**Finding the thickness of a film with (100) faces that gives Mg2InCuS4 (I-42m) a desired mean nearest-neighbour distance**

Using the unnamed code with PBEsol, we looked for the thickness of a film with (100) faces at which Mg2InCuS4 (I-42m) attains a mean nearest-neighbour distance of 2.378 Å, accepting results within 0.001 Å. Runs are available at 5.6, 8.4, 11.2 and 14 Å and at no other settings.

The first run, at 14 Å, gives 2.359 Å. Because the first run was already at a limit of the range and came out too low, the remaining choices all fall on one side. 8.4 Å was next in line and produced 2.364 Å.

The last step went the right way but not far enough, so we continued to 5.6 Å. This gives 2.378 Å. The result falls within the tolerance, so this setting is the one we keep.